I want to find the pressure at which SnPbTeSe (P4/mmm) has a volume per atom of 28.08 Å³, within 0.10 Å³. For this, I run PBEsol calculations in VASP. The protocol allows runs at 0, 1, 2, 3 and 4 GPa and at no other settings.

The first run, at 2 GPa, gives 28.98 Å³. The last run left the value too high. Given that pressure lowers the volume per atom, the next setting should be 3 GPa. With it I get 28.49 Å³.

From a straight line through the last two results, I expect the target near 3.8 GPa. At 4 GPa, the nearest setting I can use, the result is 28.05 Å³. The result lies within the tolerance. I end the search after three runs.